### Target formation energy of Gd3SbC (Pm-3m) and the corresponding share of Gd replaced by Y

Calculations with MACE-MPA-0 in MACE were used to find the share of Gd replaced by Y at which Gd3SbC (Pm-3m) attains a formation energy of -0.6568 eV/atom, within 0.0010 eV/atom. Runs are restricted to the settings 0, 33.3, 66.7 and 100 %.

Initially, a value of -0.6517 eV/atom was obtained at 0 %. Since the first run, at the outermost setting, gave too high a value, only one direction was left open. Accordingly, 33.3 % was examined next, and -0.6570 eV/atom was obtained. As this falls within the tolerance, no further settings were examined.